Runs with PBEsol in the unnamed code are used to determine the biaxial strain in the (0001) plane at which Li7NbO6 (R3) has a band gap of 3.88 eV, within 0.01 eV. Results can only be obtained for -2, -1, 0, +1 and +2 %.

Starting at 0 %, the result is 3.82 eV.

This is too low, and a single run does not show which way to move, so a second run is made at -1 %. It gives 3.85 eV.

The last two runs, joined by a straight line, reach the target at approximately -2.0 %. The next run is therefore at -2 %, which gives 3.88 eV.

The run at -2 % gives 3.88 eV, which meets the target of 3.88 eV. This took three runs in all.